Searching crystals that contain indium for a given volume per atom

Let's find a crystal among 14 crystals that contain indium whose volume per atom is 12.59 Å³, within 0.60 Å³. We run CP2K 2026.2 with PBE+D3(BJ) on one candidate at a time.

For every candidate we already know the mean atomic mass, listed below.

\begin{tabular}{lrr}
\hline
candidate & structure & mean atomic mass (u) \\
\hline
In4As3P & P-4m2 & 89.38 \\
InAu & CsCl type & 155.89 \\
AlGaIn2Se6 & R3 & 80.02 \\
LiIn2CuTe4 & I-4 & 101.32 \\
In4Te3S3 & P2/m & 93.83 \\
InTe & rock salt & 121.21 \\
Al2InAs3 & P3m1 & 65.59 \\
InP & P4/nmm & 72.90 \\
AlInSbN & P3m1 & 69.39 \\
In6PN5 & P3m1 & 65.83 \\
InCu2Ag & Pm & 87.45 \\
In4SbP3 & I-42m & 84.25 \\
GaInSbP & R3m & 84.32 \\
AlInCdO4 & R3m & 45.46 \\
\hline
\end{tabular}

We can use a trend from earlier results: among crystals that contain indium, the mean atomic mass and the volume per atom mostly rise together. So when the volume per atom should be larger, we pick a candidate whose mean atomic mass is higher. Our first choice is In4Te3S3, and we get 26.40 Å³. Too high. AlInCdO4, whose mean atomic mass is 45.46 u, is lower in mean atomic mass and gives 12.50 Å³. That matches the target of 12.59 Å³, and we can stop after two runs.